Among 10 crystals of space group Pm that contain sulfur, which one has a refractive index of 2.749 to within 0.050? I find out by calculating candidates one by one with PBEsol, in VASP.

From earlier calculations, the candidates have the band gaps shown here.

| candidate | band gap (eV) |
|---|---|
| Zn3CdS4 | 1.680 |
| Al4SeS3 | 1.661 |
| In4SeS3 | 0.671 |
| Al2In2SeS3 | 1.336 |
| Mg8TeSeS6 | 1.941 |
| GaIn3S4 | 1.072 |
| Ba2SeSO6 | 3.690 |
| Ga2In2SeS3 | 1.079 |
| Ga3InS4 | 1.699 |
| Zn3CdSeS3 | 1.505 |

I choose candidates with the help of earlier results for crystals of space group Pm that contain sulfur: in these, the band gap and the refractive index mostly move in opposite directions, so a larger band gap points to a lower refractive index. Zn3CdSeS3 comes first and gives 2.528. The result stays under the target, so the next candidate should have a smaller band gap. For Ga2In2SeS3, with 1.079 eV, I get 3.321. Drawing a straight line through the two latest results, I expect the target at a band gap of roughly 1.386 eV. Among those left, Al2In2SeS3, at 1.336 eV, is nearest, and I obtain 3.081. After three runs, I have not found a suitable crystal. The results and the search rule place the band gap of the wanted crystal between 1.336 eV and 1.505 eV, and no candidate left untried lies in that interval. The nearest value I obtained was 2.528, for Zn3CdSeS3.